Using PBE+D3(BJ) in VASP 6.6.1, runs at several settings of the biaxial strain in the (100) plane are made until the mean nearest-neighbour distance of W4Te3Se5 (Cm) lies within 0.0007 Å of 2.5912 Å. Calculations are available only at 0, +0.8, +1.6 and +2.4 %.

The search begins at 0 %, with a result of 2.5821 Å.
Given that stretching a crystal usually moves its atoms apart and that the present value is too low, the next run uses +0.8 %. Its result is 2.5866 Å.
From a linear estimate through the last two points, the target lies at about +1.62 %. The run at the nearest available setting, +1.6 %, gives 2.5913 Å.
This run is within the tolerance, and the search concludes after three runs.